For SiGeO4 (P-42_1m), the aim is a minimum direct gap of 2.71 eV, within 0.03 eV. The question is what biaxial strain in the (100) plane gets there, and PBEsol calculations in VASP 6.6.1 answer it. The search is confined to -1.6, -0.8, 0, +0.8 and +1.6 %, as these are the only settings at which runs can be made.

The first run, at 0 %, gives 2.96 eV. The value is above the target. With a single point the direction is unclear, so the next run is at −0.8 %, giving 3.12 eV. The last two points, joined by a straight line, suggest about +1.25 %. Taking the nearest setting, +1.6 %, the result is 2.69 eV. With that, the target of 2.71 eV is met within the tolerance after three runs.

All the runs mentioned so far appear in the table below, listed in the order in which they were made.

| strain (%) | minimum direct gap (eV) |
|---|---|
| 0 | 2.96 |
| −0.8 | 3.12 |
| 1.6 | 2.69 |